# Which of the films that contain oxygen has the electron affinity I need

This page records a search among 16 films that contain oxygen for an electron affinity of 3.522 eV (tolerance 0.100 eV). Calculations were done one by one with r2SCAN in GPAW 26.7.0. The band gap of each candidate is already known from earlier calculations, and I list it in the table below.

```
candidate        crystal structure    film  band gap (eV)
TiO2(110)                   rutile  16.2 Å           2.04
NaNO2(100)                    Imm2   8.9 Å           2.63
SrCaTi2O6(100)               I-42m  10.8 Å           2.99
SiGeO4(001)                P-42_1m  16.7 Å           1.64
HfTiO4(100)                  I-4m2   3.9 Å           4.13
Hf2N2O(101)                 I4/mmm   7.4 Å           3.02
ZnCdO2(11-20)                 P3m1   5.1 Å           1.38
SnSiO4(010)                   Cmmm   9.7 Å           2.02
BSbO4(100)                     I-4  12.0 Å           3.01
LuPO4(110)                I4_1/amd   9.6 Å           5.33
SiO2(100)                 P4_12_12   7.6 Å           6.58
NbInO4(001)                   P2/c   7.7 Å           3.09
Na3In2CoO6(010)               C2/m   4.7 Å           0.80
Ag2O(111)                    Pn-3m  10.9 Å           0.57
YNbO4(001)                    P2/c   7.9 Å           4.02
NbSi2BiO8(100)               I-4m2   6.8 Å           2.48
```

Among films that contain oxygen, a larger band gap has mostly gone with a smaller electron affinity in earlier results, so I let that guide which candidate to try.

I started with NbSi2BiO8(100), which gives 4.397 eV. To bring the value down I chose YNbO4(001), with a larger band gap (4.02 eV). It gives 3.468 eV. That is close enough to 3.522 eV, so the search ends with this crystal.